This section determines the pressure at which KLiTa2O6 (R32) attains a lattice parameter c of 13.7188 Å, within 0.0080 Å, using r2SCAN calculations carried out in the unnamed code. Calculations are available at 0, 2, 4 and 8 GPa and at no other settings.

Starting at 8 GPa gives a value of 13.6033 Å. It is known that pressure usually shortens the lattice parameters. Given a value that is too low, the search turns to 4 GPa, where the result is 13.6779 Å.

Fitting a straight line to the last two runs gives an estimate of about 1.8 GPa for the target. With 2 GPa as the nearest available setting, the result is 13.7157 Å. Since this falls within the tolerance, the search is complete.